**Finding the biaxial strain in the (0001) plane that gives AlInP2 (P3m1) a chosen mean nearest-neighbour distance**

Our question: at what biaxial strain in the (0001) plane does the mean nearest-neighbour distance of AlInP2 (P3m1) reach 2.3753 Å, within 0.0020 Å? We answer it with PBEsol calculations in VASP. The answer must come from the settings we can actually run. Those are -4.5, -3, -1.5 and 0 %, and only those.

First try: 0 %. This gives 2.4120 Å. We are too high at the moment. Recall that stretching a crystal usually moves its atoms apart. This points us to -1.5 %, which gives 2.3991 Å.

A linear estimate gives about -4.3 %. We pick -4.5 %, the closest available setting. The run gives 2.3747 Å. The result lies within the tolerance. The search is over after three runs.